We have 14 crystals that contain oxygen. We want one whose band gap is 1.494 eV, give or take 0.200 eV. Candidates are calculated one by one with PBE+D3 in Quantum ESPRESSO. The calculations used structures already relaxed with a different method, PBEsol. We start from the mean atomic mass, which is known for all candidates:

| candidate | structure | mean atomic mass (u) |
|---|---|---|
| SrSnO3 | Imma | 50.87 |
| BaSeO3 | P2_1/m | 52.86 |
| CsCuO2 | Cmcm | 57.11 |
| BaCO3 | P6_3/mmc | 39.47 |
| BaCO3 | C2/m | 39.47 |
| KLaSn2O6 | I-42m | 51.14 |
| AlAgO2 | R-3m | 41.71 |
| LiBO2 | P2_1/c | 12.44 |
| MgZn2O3 | Cm | 33.84 |
| Si2CO6 | C222 | 18.24 |
| SrGe2PbO6 | P4/mmm | 53.61 |
| Ba2AgIO6 | Fm-3m | 60.54 |
| SrO | rock salt | 51.81 |
| NaLiB2O4 | Pc | 14.44 |

Earlier work on crystals that contain oxygen helps here. In those crystals, the band gap mostly falls as the mean atomic mass rises. So we pick candidates accordingly.

We begin with BaCO3 (C2/m). It gives 4.397 eV.

A higher mean atomic mass should bring the value down. So we try Ba2AgIO6, at 60.54 u. The result is 0.000 eV.

A straight line through the last two results puts the target at a mean atomic mass of about 53.38 u. Of the candidates left, SrGe2PbO6 comes nearest, at 53.61 u, and it gave 0.000 eV.

The result is below the target. We move to AlAgO2, with a lower mean atomic mass of 41.71 u. Its result is 1.578 eV.

That matches 1.494 eV. The search ends after four runs.